At which share of S replaced by Te does the density of BeS (zinc blende) reach 5.14 g/cm³, within 0.10 g/cm³? Calculations with PBEsol in ABINIT are used to find out. Calculations are available only at 0, 16.7, 66.7, 83.3 and 100 %.

The search begins at 83.3 %, which gives 4.87 g/cm³.

This is too low, and one run does not show which direction to take. A second run at 100 % gives 5.14 g/cm³.

The target was 5.14 g/cm³. This result is within the tolerance, so no further run is needed.